### Search over the biaxial strain in its plane for a specified mean nearest-neighbour distance in BN (single layer)

The aim here is to find the biaxial strain in its plane at which BN (single layer) has a mean nearest-neighbour distance of 1.43 Å, within 0.01 Å, using PBEsol calculations in VASP. The workflow supports runs at the following settings only: -1, 0, +1 and +2 %.

At 0 %, the initial run yields 1.45 Å. At this point the result is too high. It is known that stretching a crystal usually moves its atoms apart, so the search moves to −1 %, obtaining 1.43 Å. With this value inside the tolerance, the workflow finishes.